The goal is a longitudinal speed of sound of 3.186 km/s for KLaTe2 (R-3m), give or take 0.020 km/s. The question is what share of La replaced by Y gets there. We use PET-OMAD-S calculations in UPET to find out. Runs were possible at a fixed set of settings only. These were 0, 33.3, 66.7 and 100 %.

At 33.3 %, the calculation gives 2.983 km/s. That is too low. One run does not show which way to go, so we try 66.7 %. It gives 3.186 km/s. That meets the target of 3.186 km/s, so the search is over.